# TlMo2BiO6 (Pmm2): finding the right biaxial strain in the (100) plane for a target in-plane stress

We want the in-plane stress of TlMo2BiO6 (Pmm2) at -5.5 GPa, within 1.0 GPa, and need the biaxial strain in the (100) plane that gets us there. Method: rev-vdW-DF2, program: VASP. The available settings are limited to -3, -1.5, +1.5 and +3 %, and the answer must be sought among these.

We started at +3 % and got 8.2 GPa. -1.5 % is the next setting to try, since the current value is too high and more stretching needs more tensile stress. It comes out at -5.6 GPa. Close enough to -5.5 GPa, so we're done.